The question: at which biaxial strain in the (0001) plane does the strain normal to the plane of Ti3SiC2 (P6_3/mmc) reach −0.4 %, within 0.1 %? Calculations with PBEsol in VASP answer it. Only the settings -1.6, -0.8, +0.8 and +1.6 % are open to us.

At −1.6 %, the first run yields 1.0 %.

At this point the value is too high. A known fact helps here: a crystal that is stretched in a plane usually gets thinner across it. It points the search toward −0.8 %. The value for −0.8 % is 0.5 %.

Fitting a straight line to the last two runs gives about +0.64 %. So the next run is at +0.8 %. It gives −0.5 %.

This meets the target within the tolerance. The search took three runs.